This section searches 10 crystals that contain phosphorus for one with a band gap of 2.653 eV within 0.050 eV. Each candidate's band gap is calculated in turn with HSE06@PBE, using GPAW. Note on method: the structures were relaxed with PBEsol ahead of, and independently of, the calculations reported here.

For each candidate, the mean atomic mass is available in advance, as follows.

```
candidate           mean atomic mass (u)
K2Be2AsP (P-6m2)                      34
Al3AsP2 (Cc)                          36
Al3SbP2 (Imm2)                        44
Al2In2SbAsP2 (Pm)                     68
AlInP2 (Pmn2_1)                       51
Al5GaPN5 (Cm)                         25
AlIn2SbP2 (I-4m2)                     73
Ba4Mg2P3Cl3 (C2/m)                    66
Cs2AgPCl6 (Fm-3m)                     62
NaLaCd4P4 (P2/m)                      74
```

Earlier results for crystals that contain phosphorus show that those with a higher mean atomic mass mostly have a smaller band gap, and this guides the choice of candidates.

First to be calculated is Al3AsP2, with a band gap of 2.199 eV. The result lies below the target. The next choice, Al5GaPN5, has a lower mean atomic mass of 25 u and gives 2.621 eV. With this the search is complete after two runs: this is the crystal required.